Using LDA in Quantum ESPRESSO 7.5, we calculate the electron affinity of 12 films that contain chlorine one by one until we find a value within 0.2 eV of 4.5 eV.

Previous calculations provide the band gap for every candidate:

| candidate | crystal structure | film | band gap (eV) |
|---|---|---|---|
| Zn3Hg3Cl2F10(100) | – | 10 Å, Cl at the surface | 0.42 |
| KAuCl4(100) | I4/mcm | 3.5 Å | 1.86 |
| PbClF(100) | P4/nmm | 8.0 Å | 3.64 |
| CsICl2(11-20) | R-3m | 15.0 Å | 2.00 |
| Cs2TeCl6(111) | Fm-3m | 17.4 Å | 2.37 |
| RbKCl2(110) | P4/mmm | 9.4 Å | 4.82 |
| CsLiGeCl6(111) | – | 11 Å, Li at the surface | 1.76 |
| Li5Br2Cl3(11-20) | R-3m | 5.4 Å | 4.11 |
| K2ICl(11-20) | R-3m | 4.5 Å | 3.90 |
| YClO(101) | P4/nmm | 6.6 Å | 4.30 |
| Cs2GeCl6(111) | Fm-3m | 11.4 Å | 2.10 |
| CsAgGeCl6(111) | – | 11 Å, Ag at the surface | 1.41 |

For films that contain chlorine, previous results indicate that the electron affinity mostly falls as the band gap rises: a larger band gap tends to mean a smaller electron affinity. The choice of candidate follows this trend.

The calculation for CsLiGeCl6(111), our first candidate, returns 6.1 eV. To bring the value down toward the target, we try a larger band gap. Cs2TeCl6(111), at 2.37 eV, gives 3.9 eV. A straight line through the last two results suggests a band gap near 2.20 eV. Cs2GeCl6(111), at 2.10 eV, is the nearest remaining candidate and yields 4.6 eV. That meets the requirement, and this crystal is the one the search was after. The search took three runs.